**Worked example: the pressure at which TiRu (CsCl type) reaches a given lattice parameter a**

Worked exercise: using PET-OMat-S in UPET, determine the pressure for which the lattice parameter a of TiRu (CsCl type) equals 3.0680 Å to within 0.0020 Å. It should be borne in mind that the computations are limited to 0, 2.5, 5, 7.5 and 10 GPa.

At 0 GPa the calculation gives 3.0807 Å.

Our value is too high at this stage. Since pressure usually shortens the lattice parameters, the next setting to try is 2.5 GPa, and it gives 3.0686 Å. This lies within the tolerance, so we are finished after two runs.